**Determination of the share of As replaced by P that yields a target volume per atom in CoNiAs2 (Pmma)**

The aim is to identify the share of As replaced by P for which CoNiAs2 (Pmma) exhibits a volume per atom of 11.77 Å³ within 0.09 Å³. The calculations employ PBEsol as implemented in VASP. Runs could be performed exclusively at 0, 25, 50, 75 and 100 %, and no intermediate settings were considered.

An initial calculation at 0 % yields 13.55 Å³. A result that is too high at the outermost setting leaves only one direction open. The subsequent run therefore used 50 %, for which the value was 12.69 Å³. The result approached the target without attaining it, and the next setting, 75 %, lies further on. It returns 12.26 Å³. The last step went in the right direction but not far enough, so the next run is made further on, at 100 %. It gives 11.82 Å³. The target is thus met at 100 %, where the value is 11.82 Å³. In total, four runs were needed.